A search among crystals that contain molybdenum for a chosen density

Of 11 crystals that contain molybdenum, the aim was to identify one with a density of 9.35 g/cm³, to within 0.20 g/cm³. The density was obtained with revPBE in GPAW 26.7.0, candidate by candidate. The table below gives the mean atomic mass of every candidate, which was known beforehand.

```
candidate	structure	mean atomic mass (u)
ZrMoN2	P-6m2	53.8
NiMoSi	half-Heusler	60.9
Ta2VMoC2	P3m1	88.8
AlPtMo6	Pm-3	99.7
TiMoC	P3m1	51.9
W2Mo	I4/mmm	154.5
TaMoN	P3m1	97.0
Al2Mo	I4/mmm	50.0
AlRu2Mo	Heusler	81.3
HfMoC	P3m1	95.5
MoSi2	I4/mmm	50.7
```

Earlier results for crystals that contain molybdenum showed that those with a higher mean atomic mass mostly had a higher density, and this guided the choice of candidates. The search began with ZrMoN2, which gave 8.06 g/cm³. Since the result was too low, the next candidate was chosen with a higher mean atomic mass. This was NiMoSi (60.9 u), which gave 6.80 g/cm³. Against the rule of thumb, the result for NiMoSi lay further from the target than before. The mean atomic mass therefore did not account for everything, and the search proceeded. To bring the value up, the search moved to a higher mean atomic mass: Ta2VMoC2, with 88.8 u, gave 11.29 g/cm³. A straight line through the last two results gave about 76.7 u for the mean atomic mass at the target. The candidate left closest to this was AlRu2Mo, at 81.3 u, and it gave 9.34 g/cm³. This was the crystal that had been sought, and the search ended there.